## TlBiS2 (R-3m): setting the minimum direct gap by pressure

The question is which pressure brings the minimum direct gap of TlBiS2 (R-3m) to 1.011 eV, within 0.020 eV. Calculations with PBE0@PBE in GPAW answer it. These calculations start from structures relaxed with r2SCAN. Runs are possible only at 0, 1, 2 and 4 GPa.

Run one is at 2 GPa. It gives 1.197 eV. That is too high. The direction is not yet clear, so a second run follows at 4 GPa. It gives 1.000 eV.

The value falls inside the tolerance. The search took two runs in all. By interpolation, the setting for exactly 1.011 eV is about 3.89 GPa.